For ZnO (zinc blende), the goal is a band gap of 2.572 eV within 0.006 eV, and HSE06@PBE calculations in GPAW 26.7.0 are used to find the pressure that achieves it. Before these calculations, the structures had been relaxed with PBEsol. Only the settings 0, 2, 4 and 8 GPa were available for the calculations, and any answer must be drawn from them.

The first run, at 2 GPa, gives 2.480 eV. The result lies below the target, and with only one run the direction is unknown, so a second run follows at 8 GPa, giving 2.573 eV.

This meets the target of 2.572 eV within the tolerance, and the search stops. An interpolation between the runs places an exact value of 2.572 eV at roughly 7.94 GPa.